This section follows a search for the biaxial strain in the (001) plane that gives MgSn5O6 (P4mm) a density of 6.010 g/cm³, within 0.006 g/cm³, the density being calculated with CHGNet 0.3.0+D3(BJ) in the chgnet package. Runs are possible at no settings other than -1.5, -0.75, 0, +0.75 and +1.5 %, so the question can be answered only to within the spacing of this set.

Starting at +0.75 %, one obtains 5.899 g/cm³. It is known that stretching a crystal usually lowers its density. With the current value too low, this fixes the side on which the search must continue, and the run with −0.75 % returned 5.970 g/cm³. The last two runs, joined by a straight line, suggest that the target is reached at about −1.60 %. We therefore take −1.5 %, the nearest setting, and obtain 6.009 g/cm³. This meets the target 6.010 g/cm³ within the tolerance, which concludes the search after three runs.